**Screening crystals of space group Imm2 for a target mean nearest-neighbour distance**

Task: among 11 crystals of space group Imm2, find one with a mean nearest-neighbour distance of 2.07 Å ± 0.02 Å. Each candidate is calculated separately with PBE in SIESTA. For all candidates, the mean atomic mass is known in advance:

```
candidate     mean atomic mass (u)
TiSnP2N6                     31.26
Hg5TeSe3S                   139.95
AlGa2As2P                    57.87
BaSrTi2O6                    41.67
Cd2Hg3Te4Se                 141.60
CoNi2Ru2Si10                 43.95
NbVAsP                       62.44
In5AsN4                      70.50
Cd5SeS4                      76.93
ZrTiNbN3                     45.67
CoNiCu                       60.39
```

The mean atomic mass serves as a guide here, since earlier results for crystals of space group Imm2 show that a higher mean atomic mass mostly comes with a larger mean nearest-neighbour distance. The first candidate is CoNi2Ru2Si10, with a mean nearest-neighbour distance of 2.36 Å. The result is above the target. We move to a lower mean atomic mass and take TiSnP2N6 (31.26 u), which gives 1.74 Å. Linear estimate: mean atomic mass ≈ 38.01 u. Closest remaining candidate: BaSrTi2O6, at 41.67 u. Result: 2.07 Å. This crystal is the one sought, and the search ends here.